Which strain along [010] under uniaxial stress gives CaCoSi2O6 (C2/c) a volume per atom of 11.43 Å³, within 0.01 Å³? Calculations with rigid-ion Morse in LAMMPS settle this. We can run the calculations only at -2, -1, 0, +1 and +2 %.

Starting at 0 %, we obtain 11.29 Å³.

The current value is too low. Physics tells us that stretching a crystal usually gives it more volume. On that basis we pick +2 % next and get 11.43 Å³. That is close enough to the target of 11.43 Å³, and the search ends.